Finding the pressure that gives CuAg2Sn (Pmn2_1) a chosen lattice parameter b

At what pressure does the lattice parameter b of CuAg2Sn (Pmn2_1) reach 4.780 Å, to within 0.010 Å? We answer this with calculations using PBEsol in VASP. We can carry out runs at 0, 5, 10, 15 and 20 GPa and at no other settings.

At 0 GPa, the starting point, the result is 4.986 Å.

So far the value is too high. Physics gives a clear hint here: pressure usually shortens the lattice parameters. Following that hint, we move to 5 GPa and obtain 4.918 Å.

Drawing a straight line through the last two results, we expect the target at roughly 15.1 GPa. We run at 15 GPa, the closest available setting, and obtain 4.818 Å.

The last two points, joined by a straight line, reach the target at about 18.8 GPa. At 20 GPa, the nearest setting, the result is 4.779 Å.

That is close enough to the target of 4.780 Å, so we stop.